Si5Ge7 (Cm): band gap against shear strain between [001] and [010]

Search for the shear strain between [001] and [010] that brings the band gap of Si5Ge7 (Cm) to 0.78 eV, within 0.01 eV, using mBJ calculations in VASP. Before these runs the structures were relaxed with a different method, PBEsol. The available settings are 0, +1.5, +3 and +4.5 %. No runs are possible between or beyond them.

At 0 % the result is 0.83 eV. An end setting was used first and its value is too high. Only one side is left to search, and +3 % comes next, with 0.71 eV.

The last two runs, joined by a straight line, meet the target at roughly +1.2 %. Using +1.5 %, the nearest available, gives 0.78 eV. Inside the tolerance, so search finished. Total: three runs.